### Screening crystals that contain sulfur for a target bulk modulus

The aim is to find which of 11 crystals that contain sulfur has a bulk modulus of 47 GPa, to within 1 GPa. The bulk modulus is calculated for one candidate at a time with Stillinger-Weber in LAMMPS 22 Jul 2025.

Each candidate's volume per atom is already known from earlier work and is given in the table below.

```
candidate          volume per atom (Å³)
Cd4HgTe4S (Imm2)                 31.886
Hg2SeS (Cm)                      26.576
Zn5Te4S (R3m)                    26.531
Hg3SeS2 (P31m)                   26.078
Cd6TeSeS4 (R3)                   26.695
Zn2CdHgSeS3 (Pm)                 22.964
Zn6Te5S (P-4m2)                  26.845
Zn2Hg4Te3S3 (Pm)                 27.122
Zn5CdSe4S2 (R3)                  22.563
Hg2SeS (Pmc2_1)                  26.577
Cd2Hg2SeS3 (Pmm2)                25.684
```

Earlier results for crystals that contain sulfur show that those with a larger volume per atom mostly have a lower bulk modulus, which guides the choice of candidate.

First, Zn6Te5S is calculated: 62 GPa.

Too high, so Cd4HgTe4S is chosen next for its larger volume per atom of 31.886 Å³. Its result is 47 GPa.

With this result the crystal sought has been found, and the search ends.